Here we look for a crystal with a density of states near the Fermi level of 0.48 states/eV per atom, within 0.04 states/eV per atom, among 12 crystals that contain scandium. One candidate at a time is calculated with LDA using VASP.

The table below collects the volume per atom for all candidates, known from earlier calculations.

| candidate | structure | volume per atom (Å³) |
|---|---|---|
| ScTaV2Re2 | Imm2 | 15.4 |
| LaSc3B | Pm-3m | 21.3 |
| ScTi6Mo | P-6m2 | 16.4 |
| LaSc3N | Pm-3m | 18.8 |
| ScInCu2 | Heusler | 15.2 |
| ScZn | Fd-3m | 17.1 |
| ScFeAsO | P4/nmm | 13.0 |
| Sc3AuN | Pm-3m | 16.0 |
| ScPd3 | Cu3Au type | 14.9 |
| Sc3Ga3In2 | P-6m2 | 19.8 |
| Sc4CdSnC2 | P-6m2 | 17.4 |
| ScAg3C | Pm-3m | 15.4 |

Since earlier results for crystals that contain scandium show that a larger volume per atom mostly comes with a higher density of states near the Fermi level, the volume per atom gives us a hint about where to look.

Starting with Sc3AuN, the calculation yields 1.32 states/eV per atom.

That is too high, so next is a crystal with a smaller volume per atom: ScFeAsO, at 13.0 Å³. It gives 0.50 states/eV per atom.

This crystal matches the target, which ends the search after two runs.